# Tuning the band gap of ScAlIn2N4 (Cm) by strain along [100] under uniaxial stress

This memo reports a search for the strain along [100] under uniaxial stress at which ScAlIn2N4 (Cm) has a band gap of 1.66 eV, to within 0.01 eV. All runs use r2SCAN+rVV10 in VASP. Runs are available only at -2, -1, 0, +1 and +2 %.

A first calculation at −1 % returns 1.70 eV. Too high. With only one point the direction is unclear, so −2 % was tried next, giving 1.73 eV. A straight line through the last two runs reaches the target at about +0.3 %. The nearest available setting is 0 %, which gives 1.66 eV. That is within tolerance of the target, so the search stops here.